For CdPbSeS (R3m), the goal is a mean nearest-neighbour distance of 2.8071 Å within 0.0004 Å, and the biaxial strain in the (11-20) plane that gives it is sought through PET-OMAD-S calculations in UPET. Runs are possible at 0, +0.5, +1 and +1.5 % only, so the answer has to be one of these settings.

A first run is made at 0 % and gives 2.8125 Å. A value above the target came from the very first run, which used an extreme setting. Only the settings on the opposite side are left, and +0.5 % is tried next, giving 2.8098 Å. According to a straight line through the two latest runs, the target should be met near +1.00 %. The nearest setting, +1 %, gives 2.8070 Å. Here the target of 2.8071 Å is met within the tolerance, after three runs in total.

The table that follows gives every run in the sequence in which it was carried out.

| strain (%) | mean nearest-neighbour distance (Å) |
|---|---|
| 0 | 2.8125 |
| 0.5 | 2.8098 |
| 1 | 2.8070 |